For Mg10GeBi (C2), a mean nearest-neighbour distance of 3.0710 Å is wanted, with a tolerance of 0.0010 Å. The biaxial strain in the (001) plane is changed from run to run, and the mean nearest-neighbour distance is calculated each time with PBE in VASP 6.6.1. Calculations can be run only at the following settings: 0, +0.8, +1.6 and +2.4 %.

A value of 3.0888 Å is found in the first run, which is made at 0 %. The search was started at an extreme setting, and the result came out too high. Only one direction is left open. With +1.6 %, the next run yields 3.0709 Å. The required accuracy has been reached, and the search is finished with two runs.